**Biaxial strain in the (001) plane as a route to a target strain normal to the plane in WMo (Cmmm)**

At which biaxial strain in the (001) plane does the strain normal to the plane of WMo (Cmmm) reach 1.91 %, within 0.20 %? Calculations with MACE-MPA-0 in MACE answer this. Runs could be performed at -2, -1, +1 and +2 % and at no other settings.

The search begins at +2 %, which gives -1.84 %. The value so far was too low. Since a crystal that is stretched in a plane usually gets thinner across it, the next run moved to -1 %, which gave 0.99 %. By a linear estimate from the last two runs, the target lies at about -2.0 %. At -2 %, the nearest setting available, the value is 2.01 %. That result is within the tolerance, and no further runs were needed.